**Which of the crystals of the Cu3Au type that contain rhenium has the required density**

Target: a density of 6.884 g/cm³, within 0.400 g/cm³, among 8 crystals of the Cu3Au type that contain rhenium. Candidates were calculated one by one with PBE in VASP.

Each candidate's mean atomic mass, already known, is given below.

| candidate | mean atomic mass (u) |
|---|---|
| Sr3Re | 112 |
| Re3Te | 172 |
| Cs3Re | 146 |
| RePb3 | 202 |
| Sc3Re | 80 |
| Re3I | 171 |
| Ba3Re | 150 |
| Mg3Re | 65 |

Earlier results for crystals of the Cu3Au type that contain rhenium suggest that the density is mostly higher where the mean atomic mass is higher, and the search uses this as a guide.

We began with Mg3Re, which gives 6.050 g/cm³.

Below the target, hence a higher mean atomic mass: Sc3Re, with 80 u, gives 6.621 g/cm³.

So this is the one, and the search is complete after two runs.